# Which of the crystals of space group Pm-3m that contain carbon has the wanted lattice parameter a

Task: among 10 crystals of space group Pm-3m that contain carbon, identify one whose lattice parameter a is 4.591 Å to within 0.030 Å. The lattice parameter a is obtained with PET-OMAD-S calculations in UPET, one crystal at a time. Each candidate's mean atomic mass is already available and is listed here.

| candidate | mean atomic mass (u) |
|---|---|
| Ti4CN3 | 30.7 |
| TaV3C4 | 47.7 |
| Y3TlC | 96.6 |
| La3TlC | 126.6 |
| Ti4C3N | 30.2 |
| Sc3TlC | 70.3 |
| TiTa3C4 | 79.8 |
| TaNb3C4 | 63.5 |
| HfTi3C4 | 46.3 |
| Hf3TaC4 | 95.6 |

We are guided by earlier results for crystals of space group Pm-3m that contain carbon: where the mean atomic mass is higher, the lattice parameter a is mostly larger as well.

Candidate 1 is Ti4C3N, with a lattice parameter a of 4.268 Å.

The value is too low. Moving to a higher mean atomic mass, TaNb3C4 (63.5 u) gives 4.449 Å.

Linearly, the target corresponds to a mean atomic mass of about 89.6 u. Among the remaining crystals, Hf3TaC4, with 95.6 u, is nearest. It gives 4.559 Å.

A straight line through the last two results puts the target at a mean atomic mass of about 104.9 u. Of those left, Y3TlC is nearest (96.6 u) and gives 4.860 Å.

After four runs, the search ends without a match. The results and the guiding rule place the wanted mean atomic mass between 95.6 u and 96.6 u, but no remaining candidate lies within these bounds. Closest was Hf3TaC4, with 4.559 Å.